A search over the pressure for the density of K2ReCl2F4 (P4/mmm)

The density of K2ReCl2F4 (P4/mmm) depends on the pressure, and the task is to find the setting at which it equals 3.52 g/cm³ within 0.04 g/cm³. All calculations use PBE in SIESTA 5.4.2. It should be kept in mind that the runs are restricted to the settings 0, 3, 4.5 and 6 GPa.

Starting at 4.5 GPa, the calculation returns 4.19 g/cm³. So far the value is too high. Since pressure raises the density, the next setting should lie on the side that corrects this, and 0 GPa was chosen. It gave 3.51 g/cm³.

With this result the target of 3.52 g/cm³ is met within the tolerance, and the search ends. An interpolation between the calculated points suggests that the value of 3.52 g/cm³ itself corresponds to about 0.07 GPa.